So here's the problem: of 10 sheets that contain tungsten, which one has a minimum direct gap of 3.6 eV, to within 0.1 eV? We'll compute the minimum direct gap one candidate at a time, with PBE+D3(BJ) in GPAW 26.7.0.

The table below lists the mean nearest-neighbour distance for every candidate, taken from earlier calculations.

```
candidate,form,mean nearest-neighbour distance (Å)
W2MoS6,2 layers,2.40
WMo3S8,2 layers,2.40
WTeSe,"parallel, Se over a hollow",2.60
WO2,single layer,2.05
W4Se3S5,single layer,2.44
W2Mo2TeSe7,2 layers,2.54
ZnWO4,2 layers,1.86
WMo3Se4S4,single layer,2.45
WMoTe2Se2,2 layers,2.61
W3SeS5,single layer,2.42
```

We can lean on what is known for sheets that contain tungsten. There, those with a larger mean nearest-neighbour distance have mostly shown a smaller minimum direct gap, and this guides the choice.

The first candidate is WMoTe2Se2, which gives 1.2 eV. The value is below the target, so we move to ZnWO4, with its smaller mean nearest-neighbour distance of 1.86 Å. It gives 3.6 eV. This is close enough to the target of 3.6 eV, so the search can stop with this crystal.